The target is a volume per atom of 13.845 Å³ for Sr2TiO4 (I4/mmm), with a tolerance of 0.020 Å³. The strain along [110] under uniaxial stress is varied between runs, each calculated with rigid-ion Morse in LAMMPS 22 Jul 2025. At settings other than 0, +1.5, +3 and +4.5 %, no runs could be done.

A first run is made at +1.5 %. It gives 13.959 Å³. The current result is too high, and stretching a crystal usually gives it more volume. This fixes the side on which the next setting is chosen. At 0 % the calculation gives 13.840 Å³. With this value the tolerance is met, and the search is complete. A value of exactly 13.845 Å³ corresponds, by interpolation, to about +0.06 %.